**Locating the share of Y replaced by Bi that sets the mean nearest-neighbour distance of YCuO2 (R-3m)**

We searched for the share of Y replaced by Bi at which the mean nearest-neighbour distance of YCuO2 (R-3m) equals 1.9553 Å to within 0.0010 Å. All runs used HSE06 as implemented in VASP. Calculations are available only at 0, 33.3, 66.7 and 100 %.

A first calculation at 100 % yielded 1.9642 Å. The search began at an extreme setting. That run gave a value above the target. All remaining candidates therefore lie on one side. The next run, at 66.7 %, gives 1.9559 Å. This meets the tolerance. In total, the search required two runs.